This section determines, by PET-OMat-S calculations in UPET, the biaxial strain in the (100) plane for which the in-plane stress of AlB2N3 (I-4m2) is −8.4 GPa, within 0.8 GPa. The admissible settings for a run are limited to -1, -0.5, +0.5 and +1 %.

Starting at +0.5 %, the calculation gives 3.6 GPa.

At this stage the result was too high. It is known that more stretching needs more tensile stress. Accordingly, the search moved to −0.5 %, where the calculated value was −4.0 GPa.

The straight line through the two most recent points crosses the target at about −1.08 %. A run at −1 %, the nearest available setting, gives −7.9 GPa.

As this is within the tolerance of the target value, no further runs were made. The search required three runs.